We look for the pressure that brings the entropy at 298 K of Na (bcc) to 41.37 J/(K·mol of atoms), allowing a tolerance of 0.40 J/(K·mol of atoms). The calculations use PET-OMAD-S in UPET 0.3.1. Since calculations could be done at 2, 4, 6 and 8 GPa only, the question must be answered among these values.

The search opens with a run at 6 GPa, which gives 39.28 J/(K·mol of atoms). This is too low, and a single run does not tell us which way to move, so a second run is made at 2 GPa. It gives 44.31 J/(K·mol of atoms). Fitting a straight line to the last two runs puts the target at about 4.3 GPa. We take 4 GPa, as close as we can get, and find 41.48 J/(K·mol of atoms). That settles it: 4 GPa gives 41.48 J/(K·mol of atoms), close enough to 41.37 J/(K·mol of atoms).